The volume per atom as a search criterion across crystals that contain oxygen

This search covers 10 crystals that contain oxygen. We seek a volume per atom of 12.9 Å³ within 0.3 Å³. Each candidate is calculated in turn with PBEsol in VASP. Below, each candidate appears with its known mean atomic mass.

| candidate | mean atomic mass (u) |
|---|---|
| Ca3FeCu2O6 (P4/mmm) | 33.3 |
| La2ScInO6 (P4/mmm) | 53.4 |
| ZrSeO (P-4m2) | 62.1 |
| BaGe2SnO7 (Imma) | 46.7 |
| BaNi2As2O8 (R-3) | 41.0 |
| AgBiO2 (P6_3/mmc) | 87.2 |
| PdO (wurtzite) | 61.2 |
| Na3Co3GeO8 (P2/m) | 29.8 |
| SrZrO3 (cubic perovskite) | 45.4 |
| Zn2AsO5 (P-1) | 35.7 |

This trend holds for crystals that contain oxygen in earlier results: a higher mean atomic mass mostly means a larger volume per atom. It guides the next choice.

The first candidate is Ca3FeCu2O6. Its volume per atom comes out at 11.6 Å³. Below the target, the search moves to a higher mean atomic mass and takes Zn2AsO5 (35.7 u). This gives 12.4 Å³. Since this is too low, a crystal with a higher mean atomic mass is taken next: BaNi2As2O8, with a mean atomic mass of 41.0 u, which gives 12.7 Å³. The result is close enough to 12.9 Å³, so this is the crystal looked for.